This section determines, by PET-OMAD-S calculations in UPET, the strain along [001] under uniaxial stress that brings the volume per atom of Ba2ZrTiO6 (P4/mmm) to 13.691 Å³ with a tolerance of 0.010 Å³. The available runs are restricted to -1.6, -0.8, 0, +0.8 and +1.6 %.

At 0 %, the starting point, the result is 13.571 Å³.

It is known that stretching a crystal usually gives it more volume. With the present value too low, the search therefore moves to +1.6 %, which returns 13.691 Å³.

That lies within tolerance of the target of 13.691 Å³, and the search stops after two runs.